The goal is a volume per atom of 17.9 Å³ for ScP (rock salt), give or take 0.1 Å³. The question is what pressure gets there. We use PBE calculations in VASP to find out. Runs were possible at a fixed set of settings only. These were 0, 4, 8 and 16 GPa.

The search begins at 0 GPa, with a result of 18.8 Å³.
The search tries 8 GPa next and gets 17.5 Å³. The reason for this choice is simple. The value was too high, and pressure lowers the volume per atom.
A linear estimate from the last two results points to about 5.5 GPa. We run the closest setting, 4 GPa, and get 18.1 Å³.
No setting hits the target. 4 GPa and 8 GPa sit next to each other, and their results bracket 17.9 Å³. Both miss by more than the tolerance allows. 4 GPa comes closest, at 18.1 Å³. Drawing a straight line between them puts the target near 5.3 GPa.